The search covers 13 single layers that contain bromine, with a band gap of 0.482 eV, within 0.100 eV, as the aim. One candidate at a time is calculated with PBE+D3(BJ) in VASP.

Earlier calculations give the mean nearest-neighbour distance of each candidate, as listed in the table below.

\begin{tabular}{lr}
\hline
candidate & mean nearest-neighbour distance (Å) \\
\hline
ZnSnBr6 & 2.633 \\
MoAsBr & 2.584 \\
Sb4AsTe4Br & 2.906 \\
WPBr & 2.513 \\
Hg2PBr & 2.578 \\
V2BrClO2 & 2.109 \\
NaBiAsBr & 2.727 \\
LiBiBr4 & 2.790 \\
NbBrN & 2.283 \\
BiSbBr6 & 2.838 \\
SnIBr & 3.070 \\
TaPtAs2Br2 & 2.592 \\
ZrHf2TiBr4N4 & 2.273 \\
\hline
\end{tabular}

For single layers that contain bromine, earlier results show that a larger mean nearest-neighbour distance mostly goes with a larger band gap, and this guides the choice.

1. The first candidate is SnIBr, with a band gap of 2.250 eV.
2. Since the result is too high, MoAsBr is taken next, with its smaller mean nearest-neighbour distance of 2.584 Å. It gives 0.718 eV.
3. Drawn through the last two results, a straight line meets the target at a mean nearest-neighbour distance of about 2.509 Å. Nearest among those left is WPBr, at 2.513 Å. It yields 0.392 eV.

This is the crystal in question, and no further candidates need be examined.